The task is to find, among 13 films with (11-20) faces, one with an ionisation energy of 3.914 eV, to within 0.080 eV. Each candidate needs its own PBEsol calculation in SIESTA 5.4.2. You start from structures that were already relaxed with PBE.

Earlier calculations give the band gap for every candidate. We collect these values in the following table.

| candidate | crystal structure | film | band gap (eV) |
|---|---|---|---|
| Ge3C(11-20) | P6_3mc | 9.1 Å | 0.18 |
| SrCd2Sb2(11-20) | P-3m1 | 7.2 Å | 0.45 |
| Si2Ge(11-20) | P3m1 | 5.9 Å, H-capped | 1.48 |
| HgSnPN(11-20) | P3m1 | 7.9 Å | 0.71 |
| GaInAsP(11-20) | R3m | 6.2 Å | 0.54 |
| AlGaAsN(11-20) | R3m | 3.5 Å | 2.18 |
| Zn4CdSeS4(11-20) | R3m | 3.9 Å | 2.95 |
| LiBC(11-20) | P6_3/mmc | 5.5 Å | 0.76 |
| ZnAlInO4(11-20) | R3m | 4.9 Å | 1.24 |
| ScZnInO4(11-20) | R3m | 8.6 Å | 1.76 |
| MgTiO3(11-20) | R-3 | 7.6 Å | 2.75 |
| BeTe(11-20) | wurtzite | 4.0 Å | 2.92 |
| GaInSbAs(11-20) | R3m | 6.6 Å | 0.35 |

Earlier results for films with (11-20) faces show that a larger band gap mostly goes with a higher ionisation energy. We use this to choose the next candidate. The search begins with LiBC(11-20). The calculation yields an ionisation energy of 4.136 eV. The value is too high. Next is SrCd2Sb2(11-20), whose band gap of 0.45 eV is smaller, and the result is 3.908 eV. SrCd2Sb2(11-20) meets the target with 3.908 eV, after two runs.